## Adjusting the strain along [0001] under uniaxial stress to give Sr3V2O8 (R-3m) a chosen volume per atom

For Sr3V2O8 (R-3m), the task is to find the strain along [0001] under uniaxial stress at which the volume per atom comes to 13.77 Å³, give or take 0.01 Å³. The runs were done with PBEsol in the unnamed code. One thing to be aware of is that the setting cannot be varied freely. Runs are possible at -1.2, 0, +1.2 and +2.4 % and at no other values.

Starting at 0 %, the value is 13.80 Å³.
The current result is too high, and stretching a crystal usually gives it more volume. Putting those two together, the next setting to try was -1.2 %. It gave 13.77 Å³.
That is within the tolerance, so the search stops here.